The question here is which of 10 aluminium-doped crystals reaches a substitution energy of 0.440 eV, give or take 0.080 eV. We calculated the substitution energy one candidate at a time, using PET-OMat-S in UPET. Earlier calculations give us the change in volume per atom of each candidate, listed in the following table.

```
candidate   crystal structure                      defect  change in volume (%)
Si5GeN8                    Pm  Al-doped, cell of 28 atoms                  1.71
Si3GeO8                  P2/m  Al-doped, cell of 48 atoms                  1.19
ZrHfGe2O8                 I-4  Al-doped, cell of 24 atoms                 -0.12
Hf3Ge3N8                  P-6  Al-doped, cell of 28 atoms                  0.13
TiPdGe                  P-62m  Al-doped, cell of 27 atoms                  0.20
GaIn2Sb2As               P3m1  Al-doped, cell of 24 atoms                 -1.85
SiO2                      R32  Al-doped, cell of 27 atoms                  2.46
Cd4Se3S                 P-43m  Al-doped, cell of 32 atoms                 -1.14
Cu                        fcc  Al-doped, cell of 27 atoms                  0.85
SiGe5                    P3m1  Al-doped, cell of 24 atoms                  0.94
```

Our choice was guided by earlier results for aluminium-doped crystals, where those with a larger change in volume per atom mostly also have a higher substitution energy.

The first candidate is Al-doped Cd4Se3S, and its substitution energy comes out as -0.356 eV.

The value is below the target, so we picked Al-doped ZrHfGe2O8, which has a larger change in volume per atom (-0.12 %). Its result is -1.440 eV.

For Al-doped ZrHfGe2O8, the result moved away from the target, against the rule of thumb, so the change in volume per atom is not all that counts. We carried on with the search. Since the value lies below the target, we take Al-doped Si5GeN8, whose change in volume per atom is larger at 1.71 %. Its result is 0.723 eV.

From a straight line through the last two results, the target lies at a change in volume per atom of about 1.47 %. The nearest candidate left is Al-doped Si3GeO8, with 1.19 %, giving 0.400 eV.

This crystal fits the target of 0.440 eV, and the search ends after four runs.